The aim is to find the pressure at which the lattice parameter c of Al12CuRu (Amm2) reaches 6.6104 Å, within 0.0100 Å. This is determined by a series of PET-OMat-S calculations in UPET 0.3.1. Within this study, a crystal can be evaluated at 0, 2.5, 5 and 10 GPa only.

The first run, at 2.5 GPa, gives 6.5531 Å.

So far the value is too low. It is known that pressure usually shortens the lattice parameters. The search therefore moves to 0 GPa, and the result is 6.6157 Å.

The target of 6.6104 Å is thereby met within the tolerance, and the search stops here.

Exactly 6.6104 Å would, by interpolation between the runs, correspond to a setting of about 0.21 GPa.